**Finding the strain along [001] under uniaxial stress that gives InTlBrCl (P4mm) a chosen volume per atom**

The aim is to find the strain along [001] under uniaxial stress that gives InTlBrCl (P4mm) a volume per atom of 31.344 Å³, to within 0.040 Å³. Runs with PBE in the unnamed code settle the question. Runs are available only at the following settings: -1, 0, +1 and +2 %.

At 0 %, the starting point, the result is 31.599 Å³.

At this point the value is too high. We know that stretching a crystal usually gives it more volume. Following that, the next choice is −1 %, and the result is 31.342 Å³.

That is within the tolerance of the target, so the search ends after two runs in total.